The question addressed here is at which biaxial strain in the (001) plane the volume per atom of GaCuSe2 (I-42d) reaches 21.65 Å³, within 0.03 Å³, and calculations with VASP 6.6.1 at the PBEsol level are used to answer it. It should be kept in mind that the available settings are limited to -1.6, -0.8, 0, +0.8 and +1.6 %.

Starting at 0 %, one obtains 21.52 Å³.

The result so far was too low, and since stretching a crystal usually gives it more volume, the next run used +1.6 %, which gave 21.79 Å³.

On a linear estimate the target lies at about +0.77 %, and at +0.8 %, the nearest setting available, one obtains 21.66 Å³.

Since this meets the target of 21.65 Å³ within the tolerance, the search ended here, having required three runs in all.